At which strain along [1-100] under uniaxial stress does the mean nearest-neighbour distance of Al2TeC (R3m) reach 2.1349 Å, within 0.0006 Å? PBEsol calculations in VASP 6.6.1 answer this. The set of possible settings consists of -3, -2, -1 and 0 % and nothing in between.

At -3 %, the first calculation yields 2.1309 Å. We know that stretching a crystal usually moves its atoms apart. With the current value too low, this points to -1 %, which yields 2.1391 Å. A linear estimate puts the target at about -2.0 %. The closest available setting is -2 %, which yields 2.1346 Å. This matches the target 2.1349 Å within the tolerance, so no further run is needed. The search uses three runs.